Formation energy among crystals of space group Cm

The target is a formation energy of −2.451 eV/atom, within 0.090 eV/atom. The candidates are 12 crystals of space group Cm. They are calculated one after the other with PBEsol in ABINIT. The table lists the mean atomic mass of each candidate, which is already known:

| candidate | mean atomic mass (u) |
|---|---|
| Sc2Al2GaInN6 | 34.4 |
| GaAlSb2 | 85.1 |
| Al3InO6 | 29.2 |
| GaInAsP | 72.6 |
| Al2GaInO6 | 33.5 |
| GaInAsN | 68.4 |
| Mg2ZnCdS4 | 44.3 |
| GaAlAs2 | 61.6 |
| GaAlP2 | 39.7 |
| Zn3Cd4Te6Se | 106.5 |
| Be6Te5S | 60.3 |
| TiSiSb2O | 67.1 |

Earlier work on crystals of space group Cm links mean atomic mass to formation energy. A higher mean atomic mass mostly comes with a higher formation energy. The choice of candidates follows this.

The search begins with Sc2Al2GaInN6. The result is −1.137 eV/atom. Too high. Next comes Al3InO6, whose mean atomic mass is lower at 29.2 u. Its result is −2.467 eV/atom. Al3InO6 meets the target with −2.467 eV/atom. That took two runs.